The task in this exercise is to find the pressure that brings the lattice parameter a of ZnPb2N2 (I4/mmm) to 3.6272 Å, to within 0.0090 Å, using LDA as implemented in SIESTA. Calculations are available only at the following settings: 0, 2.5, 5 and 10 GPa.

To start, we try 0 GPa, which gives 3.7988 Å.

Recall that pressure usually shortens the lattice parameters. The value so far being too high, the next run takes 2.5 GPa, and the result is 3.7481 Å.

Next, a straight line through the two latest points suggests about 8.5 GPa. The nearest available choice, 10 GPa, yields 3.6233 Å.

We have reached the target of 3.6272 Å within the tolerance, so we stop.